Search over pressure for a target density of SrZrNi4P4 (C2/m)

The target was a density of 6.729 g/cm³, within 0.020 g/cm³, for SrZrNi4P4 (C2/m), to be reached by choosing the pressure. The calculations were done with PBEsol in the unnamed plane-wave code. Only 0, 3, 6 and 9 GPa were available as settings for the runs.

A first run was made at 0 GPa, giving 6.538 g/cm³. The last value was too low. The next setting, 3 GPa, was taken from the side indicated by the fact that pressure raises the density, and the run gave 6.658 g/cm³. A linear estimate from the last two runs put the target at about 4.8 GPa, so the next run was at 6 GPa, the closest setting available. It gave 6.772 g/cm³. Since 3 GPa and 6 GPa are neighbouring settings and their results enclosed 6.729 g/cm³, no further runs were possible. Neither was within the tolerance. The closest value, 6.772 g/cm³, came from 6 GPa, and a straight line between the two results reached the target at about 4.9 GPa.